### Search for a target maximum zone-centre phonon frequency without LO shift among crystals of space group Imm2

This record addresses the following question: which of 15 crystals of space group Imm2 has a maximum zone-centre phonon frequency without LO shift of 153 cm⁻¹, within 20 cm⁻¹? The maximum zone-centre phonon frequency without LO shift is calculated for one candidate at a time with SevenNet-l3i5 in SevenNet.

Earlier calculations give the following values of bulk modulus for the candidates.

| candidate | bulk modulus (GPa) |
|---|---|
| ZrHfTiN3 | 251 |
| SiGe9 | 65 |
| Hg3TeSe2 | 40 |
| Al3As2P | 75 |
| Nb6AsP5 | 182 |
| Al2Ga3As2P3 | 72 |
| ZrSi2Ge2C | 75 |
| HfSiGeSnO8 | 218 |
| TiNbVN3 | 319 |
| CoNiPt | 232 |
| Zn4HgTeSe4 | 51 |
| TiCoRuSi6 | 142 |
| FeCoNiSi6 | 180 |
| AlGaInP3 | 67 |
| CdHg4S5 | 50 |

The search draws on a tendency seen in earlier results for crystals of space group Imm2, where those with a higher bulk modulus mostly also have a higher maximum zone-centre phonon frequency without LO shift. The first candidate is CdHg4S5, with a maximum zone-centre phonon frequency without LO shift of 266 cm⁻¹. The value is above the target. Next comes a crystal with a lower bulk modulus: Hg3TeSe2, at 40 GPa. Its result is 158 cm⁻¹. The result is close enough to 153 cm⁻¹, so this is the crystal that was looked for. The search took two runs.